I want the thickness of a film with (110) faces that brings the mean nearest-neighbour distance of HfSiO4 (I4_1/amd) to 1.7303 Å, within 0.0005 Å, and I find it through PET-OMat-S calculations in UPET 0.3.1. Calculations can be run at 4.6, 7, 9.3 and 11.6 Å, but not at values in between or beyond these.

Starting at 4.6 Å, I get 1.7344 Å. Because the first run, at the end of the range, gave a value that was too high, I could only move in one direction. I chose 9.3 Å and obtained 1.7258 Å. The results at 4.6 Å and 9.3 Å bracket the target. A run at 7 Å, in between, gives 1.7303 Å. This result is close enough to the target of 1.7303 Å, and I end the search after three runs.